Using GPAW 26.7.0 and GLLB-SC, we sought the biaxial strain in the (001) plane at which the band gap of B3AsN2 (I-4m2) comes to 0.7 eV, with a tolerance of 0.1 eV. Structures were relaxed beforehand with PBEsol. No setting other than -1.6, -0.8, 0, +0.8 and +1.6 % can be run.

The first run, at 0 %, gives 1.3 eV.

Since the value is too high and one run leaves the direction open, we test −0.8 % and get 1.0 eV.

From a straight line through the last two runs, the estimate is −1.60 %. The run at −1.6 %, nearest to it, gives 0.7 eV.

The result is within tolerance, which ends the search after three runs.

Every run, listed in the order it was made:

| strain (%) | band gap (eV) |
|---|---|
| 0 | 1.3 |
| −0.8 | 1.0 |
| −1.6 | 0.7 |